So here's the problem: of 11 films with (110) faces, which one has an ionisation energy of 3.7 eV, to within 0.2 eV? We'll compute the ionisation energy one candidate at a time, with PBEsol in VASP 6.6.1.

From earlier calculations, we already know the band gap of each candidate:

| candidate | crystal structure | film | band gap (eV) |
|---|---|---|---|
| In2O3(110) | C2/m | 9.5 Å | 0.93 |
| MgZn2O3(110) | – | 9 Å, Mg at the surface | 0.80 |
| Ba2LiReO6(110) | Fm-3m | 11.4 Å | 1.68 |
| HfSnO4(110) | I4_1md | 9.6 Å | 2.35 |
| PbSe(110) | rock salt | 8.6 Å | 1.01 |
| GdN(110) | rock salt | 7.0 Å | 0.24 |
| CaBrCl(110) | P2/m | 10.6 Å | 4.52 |
| GeS2(110) | I-42d | 9.8 Å | 1.97 |
| CaV2O6(110) | C2/m | 10.3 Å | 2.56 |
| ScAlN2(110) | P4/mmm | 10.7 Å | 1.21 |
| LiMgSb(110) | half-Heusler | 6.7 Å | 0.20 |

Among films with (110) faces, a larger band gap has mostly gone with a higher ionisation energy in earlier results, so we can use the band gap as a guide.

We start with CaBrCl(110), and its ionisation energy comes out at 6.9 eV.

Since that's too high, we look for a smaller band gap. For HfSnO4(110) the band gap is 2.35 eV, and the result is 7.9 eV.

The rule of thumb doesn't hold for HfSnO4(110): the result got further from the target, so other things matter besides the band gap. We're over the target, so the next candidate should have a smaller band gap. LiMgSb(110) has 0.20 eV, and it comes out at 3.1 eV.

Fitting a straight line through the last two results gives a band gap near 0.47 eV. We pick GdN(110), at 0.24 eV, the nearest one left, and get 2.2 eV.

Against what the rule of thumb suggests, GdN(110) takes us further from the target, which shows the band gap isn't the whole story. We're under the target, so the next candidate should have a larger band gap. ScAlN2(110) has 1.21 eV, and it comes out at 3.7 eV.

This result falls within the tolerance, which makes this crystal the one being looked for.